To find the biaxial strain in the (100) plane at which CsPbIBr2 (P4/mmm) attains a band gap of 2.10 eV, within 0.01 eV, we performed a series of G0W0@PBE calculations with ABINIT 10.8.3. Structural relaxation had been carried out separately with PBEsol before the properties were computed. Since runs are possible only at -0.8, 0, +0.8 and +1.6 %, the answer is restricted to these values.

The search started from +1.6 %, which gives a value of 2.14 eV. With the first run at the edge of the range giving too high a value, the search could continue in one direction only, and the run at +0.8 % then gave 2.10 eV. This is close enough to the target of 2.10 eV to fall within the tolerance, which ended the search.